**Finding a target ionisation energy among sheets that contain arsenic**

Among 12 sheets that contain arsenic, the question is which has an ionisation energy of 6.877 eV, within 0.100 eV. To answer it, candidates are calculated in turn with rev-vdW-DF2 in VASP.

Earlier calculations give the band gap for every candidate, as listed below.

```json
[
  {"candidate": "TiZnAs2S8", "form": "single layer", "band gap (eV)": 0.4},
  {"candidate": "BAs", "form": "single layer", "band gap (eV)": 0.8},
  {"candidate": "AsN", "form": "3 layers", "band gap (eV)": 1.5},
  {"candidate": "Ti2Tl2AsPSe10", "form": "single layer", "band gap (eV)": 0.9},
  {"candidate": "GeAs", "form": "single layer", "band gap (eV)": 1.4},
  {"candidate": "SnAsSe3", "form": "single layer", "band gap (eV)": 0.6},
  {"candidate": "As2S3", "form": "single layer", "band gap (eV)": 2.0},
  {"candidate": "SbAsO4", "form": "single layer", "band gap (eV)": 3.5},
  {"candidate": "AsPO4", "form": "single layer", "band gap (eV)": 4.3},
  {"candidate": "B2AsN", "form": "2 layers", "band gap (eV)": 1.4},
  {"candidate": "As3H5O10", "form": "2 layers", "band gap (eV)": 3.2},
  {"candidate": "CoAs2PCl2", "form": "2 layers", "band gap (eV)": 0.2}
]
```

Earlier data on sheets that contain arsenic show a tendency that helps here. Those with a larger band gap mostly also have a higher ionisation energy, and the next candidate is chosen accordingly.

The first calculation, for AsN, gives an ionisation energy of 5.112 eV. Since the result lies below the target, we turn to a crystal with a larger band gap. This is SbAsO4, at 3.5 eV, and it gives 6.921 eV. That is within the tolerance of the target, and this crystal is the one we wanted.